Screening point defects in crystals that contain arsenic for a wanted change in volume per atom

Among 11 point defects in crystals that contain arsenic, the goal is a change in volume per atom of 1.15 %, within 0.07 %. Candidates are calculated individually with PBEsol using the unnamed code.

The distance to the site's neighbours values below come from earlier calculations, one for each candidate.

```
candidate   crystal structure                                                             defect  mean distance to neighbours (Å)
Ga5InBAs7                 R3m                                         Cd-doped, cell of 56 atoms                             2.56
Ga2In5As7                 R3m                                         Sn-doped, cell of 42 atoms                             2.70
AlAs              zinc blende                                         Fe-doped, cell of 54 atoms                             2.40
GaAlAs2                  P3m1                                         Cd-doped, cell of 48 atoms                             2.57
Ga2AsP                     Cm  Sn-doped, +2% biaxial strain in the (010) plane, cell of 32 atoms                             2.60
Al3AsN2                 I-4m2                 11.1% Se, −0.75% biaxial strain in the (001) plane                             2.40
Cu3AsS4                 I-42m                                         Si-doped, cell of 32 atoms                             2.16
Cd3As2               P4_2/nmc                                         Te-doped, cell of 40 atoms                             3.00
GaIn2AsP2                  Cm                                         Cd-doped, cell of 36 atoms                             2.54
GaAs              zinc blende                                         Ta-doped, cell of 32 atoms                             2.50
Ga6Sb3As2P                 Cm                                         Sn-doped, cell of 24 atoms                             2.60
```

Earlier results for point defects in crystals that contain arsenic suggest that a larger distance to the site's neighbours usually goes with a larger change in volume per atom, and we use that to guide the choice.

Starting with Cd-doped GaIn2AsP2, the calculated change in volume per atom is -0.29 %. Since the result is too low, I moved to a crystal with a larger distance to the site's neighbours, namely Te-doped Cd3As2 (3.00 Å), which gives 1.77 %. Too high, so the next choice is Sn-doped Ga2In5As7, whose distance to the site's neighbours is smaller at 2.70 Å. The result is 1.44 %. This is too high. Going to a smaller distance to the site's neighbours leads to Sn-doped Ga2AsP, at 2.60 Å, which gives 1.14 %. So this is the one, and the search ends after four runs.